The task is to find the pressure at which V (bcc) has a Fermi velocity of 4.38 ×10⁵ m/s, to within 0.02 ×10⁵ m/s. The answer is sought through LDA calculations in VASP 6.6.1. The settings open to calculation are restricted to 0, 4, 8, 12 and 16 GPa.

The search begins at 0 GPa, which gives 4.22 ×10⁵ m/s. The search began at the end of the range. That first value was too low. So the remaining settings all lie on one side. Next comes 4 GPa, which gives 4.30 ×10⁵ m/s. The straight line through the two most recent results meets the target at about 8.0 GPa. The nearest possible setting is 8 GPa, and it gives 4.39 ×10⁵ m/s. The result meets the target within the tolerance, and the search stops here, after three runs.